ZrAg5Sn2 (Pmm2): adjusting biaxial strain in the (100) plane to obtain a required density

The density of ZrAg5Sn2 (Pmm2) is to be brought to 9.39 g/cm³, within 0.02 g/cm³, by adjusting the biaxial strain in the (100) plane. All runs use r2SCAN in VASP. Calculations are available only at the following settings: -2, -1, 0, +1 and +2 %.

The run at +1 % returns 9.07 g/cm³.

At this stage the result is too low. It is known that stretching a crystal usually lowers its density. The search therefore moves to -1 %, where the value is 9.27 g/cm³.

From the last two runs, a linear estimate puts the target at approximately -2.2 %. The nearest setting that can be used is -2 %, which gives 9.38 g/cm³.

With this result inside the tolerance, the search stops.